The target is a maximum zone-centre phonon frequency without LO shift of 520.86 cm⁻¹ for MgZnO2 (R3m), within 0.50 cm⁻¹. The setting to vary is the biaxial strain in the (0001) plane. Each run uses PBE in VASP. The available settings are 0, +0.5, +1 and +1.5 %. No others can be used.

First run: at 0 %, the value is 527.76 cm⁻¹. An extreme setting was tried first. The value there is too high. Only one direction is left open. Setting +0.5 % is run next. It yields 524.24 cm⁻¹. Draw a straight line through the last two points. It meets the target near +0.98 %. At +1 %, the closest setting, we get 521.20 cm⁻¹. This is within the tolerance. The search ends.